Among 9 point defects in crystals that contain bismuth, one with a maximum gap near the Fermi level of 0.77 eV (tolerance 0.05 eV) is sought. The maximum gap near the Fermi level is calculated candidate by candidate using PBE in VASP 6.6.1.

The distance to the site's neighbours of each candidate, known from earlier calculations, is listed below.

| candidate | crystal structure | defect | mean distance to neighbours (Å) |
|---|---|---|---|
| BiSbTe3 | – | Cl-doped, sheet, cell of 20 atoms | 2.99 |
| YBi2ClO4 | P4/mmm | Cd-doped, cell of 32 atoms | 2.28 |
| Cu3BiS3 | P2_12_12_1 | Pb-doped, cell of 28 atoms | 2.78 |
| Bi4Te3S3 | – | I-doped, sheet, cell of 20 atoms | 3.25 |
| Cs2AgBiCl6 | Fm-3m | Si-doped, cell of 40 atoms | 2.29 |
| Zr2Rh2BiSb | R3m | Sn-doped, cell of 24 atoms | 2.76 |
| Bi3SbTe6 | – | Se-doped, sheet, cell of 20 atoms | 3.16 |
| BiSbO4 | C2/c | 25% Pb | 2.30 |
| LiBiO3 | R-3c | 16.7% N | 2.17 |

For point defects in crystals that contain bismuth, previous results suggest that the maximum gap near the Fermi level is mostly smaller when the distance to the site's neighbours is larger, and the candidates are chosen with this in mind. Starting with LiBiO3 with 16.7% N, the result is 1.78 eV. The result exceeds the target, so a crystal with a larger distance to the site's neighbours is needed. Cl-doped BiSbTe3, with 2.99 Å, gives 0.52 eV. The last two results, joined by a straight line, reach the target at a distance to the site's neighbours of approximately 2.83 Å. The next candidate is therefore Pb-doped Cu3BiS3 (2.78 Å), giving 0.72 eV. This is the crystal being sought, so the search ends here.